At which biaxial strain in the (001) plane does the minimum direct gap of LiGeBO4 (I-4) reach 6.755 eV, within 0.010 eV? This is determined by calculations with HSE06@PBE in GPAW 26.7.0. Prior to these calculations, all structures were relaxed with PBEsol. No settings other than -2.4, -1.2, 0, +1.2 and +2.4 % were considered in the calculations.

First, a run at +1.2 % is performed, giving 6.835 eV. The result lies above the target. To find the direction, a second run is performed at 0 %, which yields 6.911 eV.

The last two runs, joined by a straight line, place the target at about +2.5 %. At +2.4 %, the nearest setting available, 6.751 eV is obtained. With 6.751 eV at +2.4 %, the target is reached. The search required three runs.